**Selecting from crystals of space group R-3m by their maximum atomic spin moment**

Here we search among 11 crystals of space group R-3m for one with a maximum atomic spin moment of 0.67 μB, within 0.10 μB. Each candidate is calculated in turn with LDA in CP2K 2026.2. We took the crystal structures as relaxed beforehand with PBEsol. For each candidate, the density of states near the Fermi level is available from previous calculations and is listed below.

```
candidate   DOS within 0.2 eV of the Fermi level (states/eV per atom)
Mn2GaCo4Sn                                                      0.485
Cr6GaSi                                                         1.031
Mn2GaCo4Pb                                                      0.521
FeCo                                                            1.076
ZnCrTe2                                                         0.449
Mn2GaCo4Si                                                      0.397
Mn2GaCo4Ge                                                      0.432
FeCuSe2                                                         0.654
FeNi3                                                           1.167
Zr3CrN4                                                         0.918
NaVO2                                                           0.785
```

Among crystals of space group R-3m, a higher density of states near the Fermi level has mostly gone together with a smaller maximum atomic spin moment in earlier results. This helps us decide which candidate to try.

Starting with Mn2GaCo4Ge, we get 3.07 μB.

That is too high, so next comes a crystal with a higher density of states near the Fermi level: Zr3CrN4, whose density of states near the Fermi level is 0.918 states/eV per atom. It gives 0.00 μB.

The straight line through the last two results meets the target at a density of states near the Fermi level of about 0.812 states/eV per atom, so NaVO2, with 0.785 states/eV per atom, comes next. It gives 1.98 μB.

After three runs, the search stops without finding the crystal. The rule behind the search places its density of states near the Fermi level between 0.785 states/eV per atom and 0.918 states/eV per atom, and no candidate left untried has a value there. The nearest we came was Zr3CrN4, with 0.00 μB.